For Zn2TeS (P3m1), the shear strain between [1-100] and [11-20] is varied until the band gap reaches 0.277 eV within 0.006 eV, with each run calculated by LDA in SIESTA. The choice is limited to 0, +1.12, +2.25 and +3.38 %, because runs were possible only at these settings.

Starting at 0 % gives a value of 0.401 eV. With the first run at the limit of the range and its value too high, only the settings on the far side were left to try. +2.25 % came next and gave 0.322 eV. From a straight line through the last two runs, the target should be reached near +3.5 %. The run at +3.38 %, the nearest available setting, gives 0.279 eV. This is within the tolerance, so the search ended after three runs.